Identification among crystals of four elements of a crystal with a given volume per atom

This entry records the search for a crystal, among 15 crystals of four elements, with a volume per atom of 8.894 Å³, within 0.700 Å³. The volume per atom is calculated with PBE in GPAW 26.7.0, one candidate at a time. For all candidates, the mean atomic mass is available in advance, as shown below.

| candidate | structure | mean atomic mass (u) |
|---|---|---|
| AlTlAsP | R3m | 84.3 |
| SrZrCu4Si4 | P4mm | 54.5 |
| In4Se2SI | Cm | 97.0 |
| Al2GaSb2P | Cm | 66.4 |
| Ba2ZnTeO6 | Fm-3m | 56.4 |
| NaSr3SbO6 | R-3c | 45.8 |
| NaLi2Co3O6 | C2/m | 25.8 |
| Pt3IrSi2Ge2 | Pm | 122.4 |
| NaLi5CdCl8 | Immm | 30.2 |
| Hf2Si2SeS | P4mm | 87.4 |
| ZrSiGe2O8 | Pmmm | 32.7 |
| SrGaSiH | P3m1 | 46.6 |
| V4GeSn3H4 | P-6m2 | 53.0 |
| BaZrAl4Ge4 | P2/m | 62.7 |
| In2Ag8AuSb | Amm2 | 117.6 |

The search is guided by earlier results for crystals of four elements: in these, a higher mean atomic mass is mostly accompanied by a larger volume per atom.

For the first candidate, In2Ag8AuSb, the calculation yields 19.471 Å³. Too high, so Al2GaSb2P is tried next, with a lower mean atomic mass of 66.4 u. Its result is 26.661 Å³. The result for Al2GaSb2P runs against the expected trend, moving away from the target. The mean atomic mass therefore offers only partial guidance, and the search continues. With the value too high, NaLi2Co3O6 is chosen next for its lower mean atomic mass of 25.8 u. The calculation returns 8.831 Å³. This lies within the tolerance around the target of 8.894 Å³, so this crystal is the one sought. The search required three runs.